This section records a search for the biaxial strain in the (0001) plane at which the mean nearest-neighbour distance of GeBiSbTe4 (R3m) equals 3.0194 Å to within 0.0020 Å. All runs used MACE-MPA-0 in MACE. Only the settings -2, -1, 0, +1 and +2 % are open to calculation here.

A first calculation at 0 % gives 3.0071 Å. So far the value is too low. Since stretching a crystal usually moves its atoms apart, I moved to +2 %, which gives 3.0243 Å. Taking the last two runs and joining them by a straight line gives about +1.4 % for the target. Running +1 %, the closest available, gives 3.0162 Å. No available setting meets the target. The results for the neighbouring settings +1 % and +2 % enclose 3.0194 Å, yet both fall outside the tolerance. I list +1 % as the closest, with 3.0162 Å, and linear interpolation between the two gives about +1.4 %.

The runs described above are listed below in chronological order.

| strain (%) | mean nearest-neighbour distance (Å) |
|---|---|
| 0 | 3.0071 |
| 2 | 3.0243 |
| 1 | 3.0162 |